Matching a target band gap within a set of crystals of space group R3m

We search 10 crystals of space group R3m for a band gap of 1.62 eV, within 0.06 eV, and calculate the band gap for one candidate at a time with PBEsol+D3(BJ) in GPAW 26.7.0.

From earlier calculations, I already know the formation energy of every candidate:

| candidate | formation energy (eV/atom) |
|---|---|
| Mg2PBr | -0.77 |
| ZnSiN2 | -0.64 |
| MgSiN2 | -0.99 |
| In2SbAs | -0.05 |
| GaAlP2 | -0.43 |
| Zn2SeS | -0.73 |
| AlTlAsP | -0.07 |
| AlCdAsSe | -0.42 |
| CdSiN2 | -0.26 |
| MgHgS2 | -0.88 |

The choice follows a trend from earlier results. In crystals of space group R3m, the band gap is mostly smaller when the formation energy is higher.

We begin the search with CdSiN2. Its band gap comes out as 0.00 eV.

With the result below the target, we turn to a lower formation energy. The candidate MgHgS2 has a formation energy of -0.88 eV/atom and gives 0.81 eV.

The value falls short of the target. We therefore try MgSiN2, which has a lower formation energy of -0.99 eV/atom, and obtain 1.60 eV.

This matches 1.62 eV within the tolerance, so the search ends here after three runs.